Which of the crystals that contain cobalt has the wanted density of states near the Fermi level

The question was which of 10 crystals that contain cobalt reaches a density of states near the Fermi level of 0.439 states/eV per atom within 0.030 states/eV per atom, and we answered it by calculating one candidate at a time with PBE in GPAW with local orbitals. The mean atomic mass, already known for every candidate, is listed below.

\begin{tabular}{lrr}
\hline
candidate & structure & mean atomic mass (u) \\
\hline
CoRuSi2 & P4/mmm & 54.04 \\
Co7SiGe & P3m1 & 57.03 \\
TaAlCo4 & F-43m & 73.94 \\
Co3PtSi3Ge & R3 & 66.10 \\
CoRu2Sn & Heusler & 94.95 \\
Co4SnP & P-6m2 & 64.24 \\
FeCo & CsCl type & 57.39 \\
Co3Rh & P-6m2 & 69.93 \\
Al2CoRh & P4/mmm & 53.95 \\
HfCo & CsCl type & 118.71 \\
\hline
\end{tabular}

Among crystals that contain cobalt, a higher mean atomic mass has mostly gone with a higher density of states near the Fermi level in earlier results, and this guides which candidate to try. For HfCo, the first candidate, the density of states near the Fermi level is 0.735 states/eV per atom. Too high, so a lower mean atomic mass was needed next. CoRu2Sn, with a mean atomic mass of 94.95 u, yields 1.572 states/eV per atom. Against the rule of thumb, CoRu2Sn took the value further from the target, which shows that the mean atomic mass alone does not decide the outcome. The search went on. Since the result is too high, we chose Al2CoRh, whose mean atomic mass is lower at 53.95 u, and obtained 0.340 states/eV per atom. A straight line through the last two results puts the target at a mean atomic mass of about 57.24 u. Of the remaining candidates, FeCo (57.39 u) comes nearest, and it gives 0.818 states/eV per atom. The value is above the target, and the next candidate therefore has a lower mean atomic mass. For CoRuSi2, with 54.04 u, the result is 0.434 states/eV per atom. With this the target of 0.439 states/eV per atom is met within the tolerance, and this crystal is the answer.